We are given 10 crystals that contain iodine and need one with a band gap of 1.020 eV, to within 0.070 eV. Candidates are calculated one by one using PBE+D3(BJ) in GPAW. Here are the candidates together with their volume per atom, taken from earlier calculations.

| candidate | structure | volume per atom (Å³) |
|---|---|---|
| ZnHgSbI | P3m1 | 33.259 |
| ZnCd2I6 | P-3m1 | 34.197 |
| BaZrI2O2 | P4mm | 24.457 |
| LuNbP2I2 | Pm | 26.415 |
| WMoAs2I2 | Pm | 22.411 |
| CuI | P-3m1 | 25.814 |
| LiAlI4 | P2_1/m | 36.739 |
| ZnCdAsI | P3m1 | 29.152 |
| Cd2I3Cl | R-3m | 33.498 |
| MoPI | P-6m2 | 19.887 |

Here we rely on earlier results for crystals that contain iodine, in which a larger volume per atom mostly goes together with a larger band gap.

To start, we take CuI, which gives 1.578 eV. To bring the value down, WMoAs2I2 is calculated (volume per atom 22.411 Å³, smaller): 0.000 eV. The last two results, joined by a straight line, point to a volume per atom of about 24.611 Å³. Nearest among those left is BaZrI2O2 (24.457 Å³), which yields 1.002 eV. Here we have found the crystal in question, and no further run is needed.